### A target lattice parameter a for Hf3TiO8 (Immm): search over the share of Hf replaced by Zr

The share of Hf replaced by Zr is sought at which the lattice parameter a of Hf3TiO8 (Immm) reaches 6.297 Å, within 0.003 Å. This is answered by calculations with PBEsol in Quantum ESPRESSO. No settings other than 0, 33.3, 66.7 and 100 % can be used for the runs.

The first run is made at 0 %. It gives 6.276 Å.
Too low a value was returned by the first run. That run had been made at an extreme setting. For this reason the remaining candidates all lie on one side, and 33.3 % is taken next. The result is 6.296 Å.
The target of 6.297 Å is therefore reached within the tolerance. The search stops here.